**A crystal with a set formation energy among crystals that contain sulfur**

Which of 8 crystals that contain sulfur has a formation energy of −0.6695 eV/atom, within 0.0400 eV/atom? Formation energy is calculated one candidate at a time with PBEsol in the unnamed code. Mean atomic mass, already known, for each candidate:

| candidate | structure | mean atomic mass (u) |
|---|---|---|
| Mn2ZnS3 | C2/m | 45.24 |
| Al2Au2SeS3 | C2 | 77.88 |
| ZnAg2SnSe3S | Cm | 83.60 |
| SnPb5Se2S4 | P1 | 120.07 |
| AlAuS2 | P6_3/mmc | 72.02 |
| KTiS2 | P-3m1 | 37.77 |
| BaNa2SiS4 | I-42m | 42.45 |
| Sn2Pb6TeSe5S2 | Pm | 129.20 |

The choice is guided by earlier results for crystals that contain sulfur: where the mean atomic mass is higher, the formation energy is mostly higher. Start with ZnAg2SnSe3S. Its formation energy is −0.3214 eV/atom. To bring the result down, Mn2ZnS3 was tried, having a lower mean atomic mass of 45.24 u. It gives −0.4696 eV/atom. This is too high, so a crystal with a lower mean atomic mass is taken next: KTiS2, whose mean atomic mass is 37.77 u. It gives −1.4027 eV/atom. Linear estimate from the last two results: mean atomic mass about 43.64 u. Closest remaining is BaNa2SiS4, at 42.45 u, giving −1.3495 eV/atom. The search stops here. Judging by the results so far and the rule that guided the search, the wanted crystal has a mean atomic mass between 42.45 u and 45.24 u. None of the candidates not yet tried is in that range. The closest so far is Mn2ZnS3, with −0.4696 eV/atom.